We searched for the biaxial strain in the (001) plane that gave Al3Sb2As (Imm2) a minimum direct gap of 1.12 eV, within 0.01 eV. The calculations used PBE in PySCF 2.15.1. The answer had to come from runs at -3, -2, -1 and 0 %. Those were the only settings allowed.

The first run was at -1 %. It gave 1.09 eV.

This was too low. With one run only, the direction was unknown. A run at -2 % gave 1.12 eV.

That fell within the tolerance. No further run was needed.